# Finding a target effective electron mass among crystals of space group P-62m

Question: which of 9 crystals of space group P-62m has an effective electron mass of 0.32 mₑ, within 0.01 mₑ? Effective electron mass was calculated one candidate at a time with PBE in CP2K.

Earlier calculations give the following minimum direct gaps for the candidates:

```
candidate  minimum direct gap (eV)
Cs5NaSe3                      1.14
K5NaSe3                       1.15
Rb5AuSe3                      0.67
Rb5NaSe3                      1.03
Rb5CuSe3                      0.37
K5LiSe3                       1.37
SrLiP                         1.55
Rb5AgSe3                      0.92
CaLiP                         1.54
```

For crystals of space group P-62m, previous results show a trend: larger minimum direct gap, mostly larger effective electron mass. The choice of candidates follows it. The calculated effective electron mass of Cs5NaSe3, the first candidate, is 0.30 mₑ. Too low. Moving to a larger minimum direct gap, I ran K5LiSe3 (minimum direct gap 1.37 eV) and got 0.29 mₑ. For K5LiSe3 the value moved away from the target. The tendency with minimum direct gap does not hold here. Since the value is too low, a larger minimum direct gap is needed. SrLiP, with 1.55 eV, gives 0.32 mₑ. That is close enough to 0.32 mₑ to be within the tolerance, so this crystal is the one sought.